We want to find the biaxial strain in the (001) plane at which ScN (rock salt) has a minimum direct gap of 1.38 eV, to within 0.01 eV, using LAK calculations in VASP. These calculations start from structures previously relaxed with r2SCAN. Calculations are available only at the following settings: -3.6, -2.4, -1.2 and 0 %.

At 0 %, the first run gives 1.51 eV. Starting at the limit of the range, the first run gave too high a value. The remaining settings all lie on one side of it. Of these, -1.2 % comes next. Its run gives 1.45 eV. A straight line through the last two runs reaches the target at about -2.6 %. The nearest available setting is -2.4 %, which gives 1.38 eV. This is close enough to 1.38 eV to end the search, which took three runs in total.